Using MACE-MPA-0 in MACE, we searched for the biaxial strain in the (001) plane at which the mean nearest-neighbour distance of HfTi2NbO8 (Pmmm) equalled 1.968 Å within 0.003 Å. Runs could be carried out only at -3.6, -2.4, -1.2 and 0 %, so the search was restricted to these settings.

At 0 %, the first calculation gave 2.018 Å. The result so far was too high. Since stretching a crystal usually moves its atoms apart, the next run used -2.4 %, which gave 1.984 Å.

From the last two runs, a linear estimate put the target at about -3.5 %. The nearest setting we could use was -3.6 %. It gave 1.967 Å. This fell within the tolerance, so the search was complete after three runs.